Using PET-OMat-S in UPET 0.3.1, we look for the share of Ni replaced by Al at which the lattice parameter b of BaNiO2 (Cmcm) equals 9.33 Å to within 0.01 Å. Keep in mind that calculations are available only at 0, 6.25, 12.5 and 25 %, so the answer has to be one of these settings.

A first run at 6.25 % gives 9.30 Å. Since the result lies below the target and a single run shows no trend, we add a run at 25 %. It gives 9.39 Å.

Drawing a straight line through the last two results, we expect the target at about 12.5 %. The nearest setting we can use is 12.5 %, and it gives 9.34 Å. That is close enough to the target of 9.33 Å, and the search ends after three runs.